The question is at which biaxial strain in the (0001) plane the mean nearest-neighbour distance of AlN (wurtzite) reaches 1.8986 Å, within 0.0010 Å. I answered it with LDA calculations in VASP. We can run the calculations at -1, 0, +1 and +2 % and at no other setting.

The first run, at 0 %, gives 1.8800 Å. So far the value is too low. The next setting follows from the fact that stretching a crystal usually moves its atoms apart, which points to +1 %. Its result is 1.8913 Å. Linearly, the last two runs point to about +1.6 %. The nearest setting is +2 %, and the calculation there gives 1.8979 Å. With this result inside the tolerance, the search is complete after three runs.

For reference, this is the full list of runs, in the sequence they were carried out:

```json
[
  {"strain (%)": 0, "mean nearest-neighbour distance (Å)": 1.8800},
  {"strain (%)": 1, "mean nearest-neighbour distance (Å)": 1.8913},
  {"strain (%)": 2, "mean nearest-neighbour distance (Å)": 1.8979}
]
```